The question is which biaxial strain in the (0001) plane brings the minimum direct gap of MgAl2Se2S2 (R-3m) to 2.14 eV, within 0.01 eV. Each run uses LDA in Quantum ESPRESSO. The structures used here were relaxed with PBE+D3(BJ) in advance. Only the settings -2.4, -1.6, -0.8 and 0 % are available for runs.

The search starts at 0 % and gets 2.07 eV.
The first run sat at the edge of the settings and fell short. Only one side is left to try. −1.6 % comes next and yields 2.21 eV.
A straight line through the last two runs reaches the target at about −0.80 %. The nearest available setting, −0.8 %, gives 2.14 eV.
The result lies within tolerance, and the search is complete after three runs.